My aim was to find the share of Se replaced by S for which the band gap of Zn3CdTeSe3 (Pmm2) comes to 0.859 eV with an accuracy of 0.007 eV. I did this with PBE in VASP. My calculations are limited to the settings 0, 33.3, 66.7, 83.3 and 100 %.

I began with a run at 33.3 %, which gave 0.789 eV. The value was below the target, but with only one run I did not know in which direction to change the setting. I therefore tried 0 % next and got 0.699 eV. A linear estimate from the last two runs put the target at about 59 %. I could not use that value exactly, so I ran 66.7 % instead and obtained 0.805 eV. The value was getting closer but had not reached the target yet. I therefore tried 83.3 %, a bit further on, which gave 0.840 eV. I drew a straight line through my last two results, which crosses the target near 92 %. The nearest setting available was 100 %, giving 0.858 eV. The result is within the tolerance, which ended the search after five runs.